The target is a density of states near the Fermi level of 0.9 states/eV per atom, with a tolerance of 0.1 states/eV per atom, and the candidates are 8 crystals of four elements. Their density of states near the Fermi level is calculated individually with RPBE in Quantum ESPRESSO. Values of the mean nearest-neighbour distance are available for every candidate from prior calculations. They are given in the table.

| candidate | mean nearest-neighbour distance (Å) |
|---|---|
| TiTaAl5Co (P4/mmm) | 2.701 |
| TiAl5CoMo (P4/mmm) | 2.663 |
| TiNbAl5Co (P4/mmm) | 2.696 |
| LaFePtSn2 (I-4m2) | 2.849 |
| TiAl5CoW (P4/mmm) | 2.669 |
| TiVMnRu (P4mm) | 2.570 |
| HfTi2CN2 (P3m1) | 2.183 |
| LaFePtSi2 (I-4m2) | 2.573 |

Within crystals of four elements, those with a larger mean nearest-neighbour distance have in earlier results mostly shown a higher density of states near the Fermi level. The next candidate is chosen with this in mind.

1. Starting with TiNbAl5Co, one obtains 0.7 states/eV per atom.
2. Being below the target, the result points to a crystal with a larger mean nearest-neighbour distance. For LaFePtSn2, with 2.849 Å, the calculation gives 0.9 states/eV per atom.

With this result the search among the crystals is complete, after two runs.